Among 10 crystals that contain hafnium, a crystal with an elastic constant C13 of 96.52 GPa, within 4.00 GPa, is sought. Calculations with PET-OMat-S in UPET are carried out for one candidate after another. The formation energy of each candidate, known from earlier calculations, is listed in the following table.

```
candidate  structure  formation energy (eV/atom)
KLiHfN2        P-4m2                      -0.960
Hf4Sb4C       I4/mmm                       0.099
HfNbN2           P-6                      -1.356
Hf4Zn3        P6/mmm                      -0.173
HfTi4N5         I4/m                      -1.778
HfVN2         P4/mmm                      -1.376
HfTi3WC5         R3m                      -0.721
HfTi3AlN3      P-6m2                      -1.489
HfNbSiC       P4/mmm                      -0.098
Hf6Sn2B        P-62m                      -0.365
```

A trend known from earlier results for crystals that contain hafnium was used: a higher formation energy mostly goes with a lower elastic constant C13.

The calculation for the first candidate, HfTi4N5, yields 141.84 GPa.

With the result too high, KLiHfN2 is taken next, as its formation energy of -0.960 eV/atom is higher. It gives 21.52 GPa.

The straight line through the two latest results indicates a formation energy of about -1.470 eV/atom. Among those left, HfTi3AlN3, at -1.489 eV/atom, is nearest. It yields 105.92 GPa.

A straight line through the last two results puts the target at a formation energy of about -1.430 eV/atom. Of the remaining candidates, HfVN2 comes closest (-1.376 eV/atom), and it gives 98.55 GPa.

HfVN2 gives 98.55 GPa and thus meets the target of 96.52 GPa, after four runs in total.